Setting the change in volume per atom of InCd2Ag4Pd (R-3m) through the pressure

At which pressure does the change in volume per atom of InCd2Ag4Pd (R-3m) reach -6.2 %, within 0.2 %? Answered by PET-OMat-S calculations in UPET. Settings other than 1.5, 3, 4.5 and 6 GPa cannot be run.

Start at 4.5 GPa, giving -4.8 %. Above target, direction unknown. Second run at 1.5 GPa: -1.8 %. A straight line through the last two runs reaches the target near 5.9 GPa. The nearest available setting is 6 GPa, which gives -6.2 %. The target of -6.2 % is met within tolerance, so the search stops here.